## A screen of films that contain cadmium for a chosen band gap

The question was which of 9 films that contain cadmium had a band gap of 1.548 eV, within 0.070 eV. We calculated the band gap one candidate at a time, with LDA in VASP. Earlier calculations gave the mean nearest-neighbour distance of each candidate. The table lists them.

| candidate | crystal structure | film | mean nearest-neighbour distance (Å) |
|---|---|---|---|
| Mg9CdBi2(111) | – | 8 Å, Bi at the surface | 3.052 |
| MgZn2CdO4(11-20) | P3m1 | 4.9 Å | 1.911 |
| CdPbTeSe(11-20) | R3m | 8.5 Å | 2.729 |
| Mg3Cd(111) | Cu3Au type | 7.5 Å | 3.056 |
| Mg9CdHg2(111) | – | 8 Å, Hg at the surface | 3.020 |
| Mg4CdO5(010) | Immm | 8.6 Å | 2.100 |
| CdTe(10-10) | wurtzite | 3.9 Å | 2.721 |
| ZnCd2Hg3Te6(010) | Cm | 20.2 Å | 2.698 |
| Zn4CdSe5(100) | I-4m2 | 6.0 Å | 2.402 |

We relied on a trend seen in films that contain cadmium. Where the mean nearest-neighbour distance was larger, the band gap was mostly smaller. The next candidate was picked on that basis.

The first candidate was ZnCd2Hg3Te6(010). Its band gap came out as 0.550 eV.

Too low. The next candidate needed a smaller mean nearest-neighbour distance. Mg4CdO5(010) had 2.100 Å and gave 2.252 eV.

A straight line through the last two results put the target at a mean nearest-neighbour distance of about 2.347 Å. Of the crystals left, Zn4CdSe5(100) came nearest, with 2.402 Å. It gave 1.599 eV.

This was the one. It met the target of 1.548 eV, and the search ended after three runs.